For Mg4TiN4 (P-43m) we seek the share of N replaced by C that brings its maximum gap near the Fermi level to 1.19 eV, allowing a tolerance of 0.04 eV. The calculations are run with PBE in VASP 6.6.1. It should be borne in mind that the computations are limited to 0, 6.25, 12.5 and 25 %.

A first calculation at 0 % yields 2.29 eV. The opening run, at an extreme setting, gave too high a value. That leaves settings on a single side. Next is 6.25 %, with a result of 1.61 eV.

The straight line through the last pair of points crosses the target at about 10.1 %, so the next run is at 12.5 %, the nearest setting. It yields 1.21 eV. That result is close enough to the target of 1.19 eV, and the search ends after three runs.